Calculations with PBE+D3(BJ) in SIESTA 5.4.2 are used to find the share of Se replaced by Te at which the mean nearest-neighbour distance of ZnIn2Se4 (I-42m) comes to 2.69 Å, within 0.02 Å. The available runs cover 0, 25, 50, 75 and 100 % and nothing in between.

The search opens at 0 %, where the result is 2.55 Å. With the first run at an extreme setting already falling short, the search can move in one direction only. It continues with 25 % and obtains 2.58 Å.

The value moved toward the target without reaching it. Going further on, to 75 %, gives 2.64 Å. The direction was right, but the step was too short. A run at 100 %, further along, yields 2.75 Å. Between 75 % and 100 %, neighbours among the available settings, the results bracket the target of 2.69 Å without either landing inside the tolerance. 75 % comes closest, at 2.64 Å. Linear interpolation places the target at about 86 %.